Selecting one of the crystals of space group R3 by its band gap

A band gap of 2.06 eV, within 0.10 eV, is sought among 12 crystals of space group R3. Candidates are calculated one after another with LDA in FLEUR. The calculations used structures relaxed beforehand with r2SCAN. The mean atomic mass of each candidate is already known. It is listed below.

| candidate | mean atomic mass (u) |
|---|---|
| HfZn2SnO6 | 52.4 |
| Na2BiSbO6 | 47.3 |
| ScGa2InO6 | 39.5 |
| MgCdSiGeO6 | 33.3 |
| GaCuSiSnO6 | 37.6 |
| ScAlGa2O6 | 30.7 |
| Zn2SiSnO6 | 37.4 |
| Ru4Si3Ge | 70.1 |
| Ni4Si3Ge | 49.0 |
| Zn2GeSnO6 | 41.8 |
| ScIn3O6 | 48.5 |
| AlGa5N6 | 38.3 |

Earlier results for crystals of space group R3 show that those with a higher mean atomic mass mostly have a smaller band gap. This trend guided the choice of candidates.

Na2BiSbO6 is calculated first. Its band gap comes out as 1.64 eV. This is too low. A crystal with a lower mean atomic mass is next. This is Zn2GeSnO6, with a mean atomic mass of 41.8 u. It gives 1.46 eV. Contrary to the rule of thumb, Zn2GeSnO6 gives a result further from the target. The mean atomic mass does not account for everything. The search continues. To raise the result, a candidate with a lower mean atomic mass is selected: Zn2SiSnO6 (37.4 u), giving 2.10 eV. This crystal is therefore the one sought.